The question is at which thickness of a film with (110) faces the electron affinity of CdTe (zinc blende) reaches 3.69 eV, within 0.04 eV. I answered it with HSE06@PBE calculations in GPAW. The crystal structures were relaxed beforehand with PBEsol, not with the method used for these values. You can't pick an arbitrary value here. Runs are possible only at 4.6, 9.2, 13.8 and 18.4 Å.

The run at 9.2 Å is the starting point, and it yields 3.50 eV. This falls short of the target. To find out which way to move, the next run is at 13.8 Å, and it comes out at 3.67 eV. That meets the target within the tolerance, and the search ends here.